## Finding the strain along [111] under uniaxial stress at which BaZrO3 (cubic perovskite) reaches a set volume per atom

Target: a volume per atom of 15.417 Å³ for BaZrO3 (cubic perovskite), with a tolerance of 0.008 Å³. The setting to vary is the strain along [111] under uniaxial stress, and the calculations use RPBE in GPAW. The settings available for the runs are -1, -0.5, 0, +0.5 and +1 %, and no others.

The first run, at 0 %, gives 15.451 Å³.
The current value is too high. From physics, stretching a crystal usually gives it more volume. That points us to -0.5 %, and the run gives 15.413 Å³.
This meets the target of 15.417 Å³ within the tolerance. The search is complete.
Interpolation between the runs puts the exact value of 15.417 Å³ at roughly -0.447 %.